We want to find the biaxial strain in the (0001) plane at which ZnCdSe2 (R3m) has a volume per atom of 25.958 Å³, within 0.040 Å³. The runs are done with vdW-DF-cx in SIESTA 5.4.2. Keep in mind that calculations are available only at -1, 0, +1 and +2 %, so the answer has to be one of these settings.

A first run at 0 % gives 25.409 Å³. So far the result is too low. Recall that stretching a crystal usually gives it more volume. Following that, we try +1 % next and obtain 25.679 Å³.

Fitting a straight line to the last two results suggests +2.0 %. Rounding to the nearest available setting, we run +2 % and get 25.947 Å³. This meets the target of 25.958 Å³ within the tolerance, so no further runs are needed.